We have 11 crystals that contain molybdenum. We want one with a formation energy of -2.26 eV/atom, give or take 0.10 eV/atom. Each candidate is calculated separately with PBEsol in SIESTA. First, the known values. Earlier calculations give each candidate's mean nearest-neighbour distance, as listed here.

| candidate | structure | mean nearest-neighbour distance (Å) |
|---|---|---|
| CoNiMo2 | Pmmm | 2.60 |
| NbMo3O8 | C2/m | 1.97 |
| ZrMo2 | cubic Laves | 2.82 |
| TiMo2SnTe8 | C2/m | 2.75 |
| Ta4NbMoC6 | Cm | 2.20 |
| Ba2CaMoO6 | Fm-3m | 2.16 |
| RuMo2 | I4/mmm | 2.66 |
| WMoN2 | P-3m1 | 2.17 |
| CaMoO4 | I4_1/a | 1.89 |
| Ta2MoC3 | C2/m | 2.20 |
| WMoN2 | P-6m2 | 2.17 |

For crystals that contain molybdenum, a larger mean nearest-neighbour distance mostly goes with a higher formation energy. That is what earlier results show. So it guides which candidate we pick.

1. Take WMoN2 (P-6m2) first. It gives -0.64 eV/atom.
2. The result is too high, so the next mean nearest-neighbour distance should be smaller. CaMoO4 has 1.89 Å. It gives -2.68 eV/atom.
3. A linear estimate from the last two points says the mean nearest-neighbour distance should be about 1.95 Å. The closest remaining candidate is NbMo3O8, with 1.97 Å. Its result is -2.28 eV/atom.

That is close enough to the target. This crystal is the one, and it took three runs to find.